## Selecting the biaxial strain in the (0001) plane for a given mean nearest-neighbour distance in InGaZnO4 (R3m)

This section seeks the biaxial strain in the (0001) plane for which InGaZnO4 (R3m) attains a mean nearest-neighbour distance of 1.968 Å, allowing a deviation of 0.001 Å. The mean nearest-neighbour distance is calculated with r2SCAN+rVV10 using the unnamed plane-wave code. Runs were possible at -1.6, -0.8, 0, +0.8 and +1.6 % only, and the discussion below is confined to these settings.

The first calculation, at 0 %, gives 1.976 Å.

At -0.8 %, the calculation gives 1.972 Å. This setting was selected because the preceding value was too high and because stretching a crystal usually moves its atoms apart.

Linear estimation from the two latest runs suggests a setting of about -1.60 %. The nearest available choice, -1.6 %, is calculated next and yields 1.968 Å.

The deviation from the target is within the tolerance. The search is accordingly complete after three runs.